Finding the pressure that gives Sc2ZnSnO6 (P-6m2) a target lattice parameter a

The target here is a lattice parameter a of 3.4339 Å for Sc2ZnSnO6 (P-6m2), accepted within 0.0020 Å. Runs at different values of the pressure are calculated with rigid-ion Morse in LAMMPS 22 Jul 2025 until one meets it. The set of settings for which runs can be carried out is fixed to 0, 2, 4 and 8 GPa.

The starting point is 0 GPa, and the result there is 3.4551 Å. The current result is too high. Since pressure usually shortens the lattice parameters, the next setting is chosen on the side that corrects this, which is 2 GPa. It gives 3.4440 Å.

A linear estimate from the last two results places the target near 3.8 GPa. The next run is therefore at 4 GPa, the closest setting available, and it gives 3.4336 Å. This result is within the tolerance, so the search ends here.

For reference, the following table gives each run in sequence, as it was performed.

| pressure (GPa) | a (Å) |
|---|---|
| 0 | 3.4551 |
| 2 | 3.4440 |
| 4 | 3.4336 |